Locating a chosen density among crystals of space group Pm

This section searches 13 crystals of space group Pm for a crystal with a density of 4.79 g/cm³, to within 0.20 g/cm³. Each candidate in turn is calculated in SevenNet 0.13.0 with SevenNet-0+D3(BJ).

For every candidate the mean atomic mass is known in advance. The values are given below.

| candidate | mean atomic mass (u) |
|---|---|
| CdHg5Se6 | 132.4 |
| Sb4SeS3I4 | 97.5 |
| CsLiH2O2 | 29.0 |
| LaLuAl2O6 | 46.4 |
| MgHg3Te4 | 142.1 |
| MgHg3O4 | 86.3 |
| InBi2SbTe4S2 | 122.9 |
| MgHg3Se4 | 117.7 |
| Mo4Te3Se5 | 96.8 |
| MgZnSn2O6 | 42.3 |
| ZnSnF6 | 37.3 |
| MgHg3S4 | 94.3 |
| Al3GaB2P6 | 29.8 |

Earlier results for crystals of space group Pm show that those with a higher mean atomic mass mostly have a higher density. This trend guides the choice of candidates.

For Mo4Te3Se5, the first candidate, the calculation gives 7.30 g/cm³. Being too high, the value points to a lower mean atomic mass. Accordingly, ZnSnF6 (37.3 u) is calculated next, giving 4.72 g/cm³. Here the target of 4.79 g/cm³ is met, and the crystal in question has been found after two runs.